Calculations with HSE06@PBE, run in GPAW, are used to find the pressure at which AlB3PN3 (Imm2) has a minimum direct gap of 2.984 eV to within 0.010 eV. All structures were relaxed with rev-vdW-DF2 before these calculations. The available settings are limited to 0, 1.5, 3, 4.5 and 6 GPa.

Starting at 0 GPa gives 3.056 eV. The search began at one end of the range, where the value came out too high. Moving to the only side left, 1.5 GPa gives 2.986 eV. The result is close enough to the target, and no further runs are needed.